Our task concerns CaSeO3 (Pnma). We look for the share of Se replaced by S at which its lattice parameter b is 8.51 Å, within 0.01 Å. The calculations use MACE-MPA-0 and run in MACE. Only the following settings can be chosen for a run: 0, 25, 50, 75 and 100 %.

Our starting point is 50 %. There the calculation gives 8.46 Å. We are too low. A single run cannot show the right direction. The second run, at 75 %, gives 8.40 Å. Draw a straight line through the last two runs. It reaches the target at about 29 %. The nearest available setting is 25 %, which gives 8.51 Å. That is what we wanted. The target of 8.51 Å is reached within the tolerance, and the search ends after three runs.